**Si7Ge3 (R3m): matching a target minimum direct gap by varying the biaxial strain in the (0001) plane**

The task was to set the biaxial strain in the (0001) plane so that Si7Ge3 (R3m) had a minimum direct gap of 0.6 eV, within 0.1 eV. Calculations with PBEsol in VASP 6.6.1 answered it. The answer had to come from runs at -1, 0, +1 and +2 %. Those were the only settings allowed.

A first run at 0 % came out at 0.9 eV.

This was too high. With one run only, the direction was unknown. A run at +1 % gave 0.8 eV.

That moved toward the target, but too little. We went further, to +2 %. It gave 0.6 eV.

This was within the tolerance. The search stopped.